At what strain along [1-100] under uniaxial stress does the mean nearest-neighbour distance of ScInN2 (P3m1) reach 2.1131 Å, within 0.0006 Å? This is determined by calculations with MACE-MPA-0+D3(BJ) in MACE. Calculations are possible at -2, -1, 0, +1 and +2 % and at no other settings.

Starting at −2 %, the result is 2.1036 Å. The value obtained is too low. Physically, stretching a crystal usually moves its atoms apart. The search accordingly proceeds to 0 %, with a result of 2.1118 Å. The direction was correct but the distance insufficient, so +1 % is tried next. It yields 2.1133 Å. This agrees with the target of 2.1131 Å within the tolerance. The search stops.